# Screening crystals that contain silicon for a prescribed maximum atomic spin moment

A crystal with a maximum atomic spin moment of 2.50 μB, within 0.10 μB, is sought among 12 crystals that contain silicon. One candidate at a time is calculated with PBEsol in VASP.

Previous calculations give the mean nearest-neighbour distance of all candidates. They are shown in the following table.

| candidate | structure | mean nearest-neighbour distance (Å) |
|---|---|---|
| Co3RuSi4 | R3 | 2.307 |
| VSi3 | Pm-3n | 2.429 |
| Co2SiGe | P2_1/m | 2.280 |
| Co4Si3Ge | Pm | 2.270 |
| Al3CoNi4Si2 | Amm2 | 2.402 |
| MnCoSi | P6_3/mmc | 2.327 |
| Fe6Si2B | P-62m | 2.234 |
| MnGa2Si | Heusler | 2.705 |
| LaMnRuSi2 | I-4m2 | 2.546 |
| AlFe2Co4Si | P4/nmm | 2.404 |
| HfMnSi | Pnma | 2.461 |
| LaMnSi2 | Cmcm | 2.538 |

Earlier results for crystals that contain silicon show that those with a larger mean nearest-neighbour distance mostly have a larger maximum atomic spin moment. This guides the choice among the candidates.

For MnCoSi, the first candidate, the maximum atomic spin moment is 2.12 μB. The value lies below the target. The next choice is Al3CoNi4Si2, with a larger mean nearest-neighbour distance of 2.402 Å. It gives 0.29 μB. Contrary to the expected trend, Al3CoNi4Si2 lies further from the target. The mean nearest-neighbour distance alone does not decide the outcome. Since the value is too low, MnGa2Si is taken next for its larger mean nearest-neighbour distance of 2.705 Å. The result is 3.22 μB. Too high a result calls for a smaller mean nearest-neighbour distance. The candidate LaMnRuSi2, at 2.546 Å, gives 2.52 μB. This crystal is the one that was sought. Its value matches the target of 2.50 μB within the tolerance.